For YSc6AlN8 (C2/m), the question was which strain along [001] under uniaxial stress would bring the volume per atom to 11.715 Å³, within 0.007 Å³. Runs with PBE in VASP were made to settle it. The available settings were -0.8, 0, +0.8 and +1.6 %, and no calculations were made between or beyond them.

We began at 0 % and obtained 11.625 Å³.

The result so far was too low. Since stretching a crystal usually gives it more volume, the next run used +1.6 %, which gave 11.716 Å³.

This fell within the tolerance, so the search was complete after two runs.

Interpolating between the runs, exactly 11.715 Å³ would have been reached at about +1.582 %.